### Selecting from crystals that contain gallium by mean nearest-neighbour distance

We have 12 crystals that contain gallium and want one with a mean nearest-neighbour distance of 2.656 Å, within 0.030 Å. The mean nearest-neighbour distance is calculated for one candidate at a time, with PET-OMat-S using UPET.

The mean atomic mass is already known for every candidate and is listed in the table below.

| candidate | structure | mean atomic mass (u) |
|---|---|---|
| Al2GaInNi4 | Pmmm | 59.2 |
| AlGa6InN8 | Pm | 42.0 |
| GaIn7Sb7As | R3m | 112.5 |
| AlGa2As3 | P3m1 | 65.2 |
| BaGa2H2 | P-3m1 | 55.8 |
| TaGaSi | P3_212 | 92.9 |
| Ga3InAsN3 | P3m1 | 55.1 |
| GaFe | P2_13 | 62.8 |
| Al2Ga3Sb2P3 | R3m | 60.0 |
| TiMnGa2 | Cmmm | 60.6 |
| GaInSbN | Pm | 80.1 |
| Ga3CoN | R3m | 56.4 |

Earlier results for crystals that contain gallium show that those with a higher mean atomic mass mostly have a larger mean nearest-neighbour distance, and this guides the choice of candidates. We begin with BaGa2H2. Its mean nearest-neighbour distance comes out as 1.911 Å. As the value falls short of the target, a crystal with a higher mean atomic mass is chosen next. This is GaIn7Sb7As, at 112.5 u, and the result is 2.802 Å. This is too high, so a crystal with a lower mean atomic mass comes next: TaGaSi, with 92.9 u. It gives 2.641 Å. This matches the target within the tolerance, so this crystal is the one we were looking for.